Ti3Cr2N5 (C2/m): work function against thickness of a film with (100) faces

Task: find the thickness of a film with (100) faces at which the work function of Ti3Cr2N5 (C2/m) reaches 3.666 eV, within 0.002 eV. Calculations with PBEsol in the unnamed code. Runs are available only at 4.3, 8.5, 12.8 and 17 Å.

The first calculation, at 4.3 Å, gives 3.823 eV. Result of the first run is above the target. That run already sat at the limit of the range, so the search can only move one way. 12.8 Å gives 3.663 eV.

Since the target falls between 4.3 Å and 12.8 Å, the next run is at 8.5 Å. It gives 3.667 eV. The result is close enough to 3.666 eV. Search ends.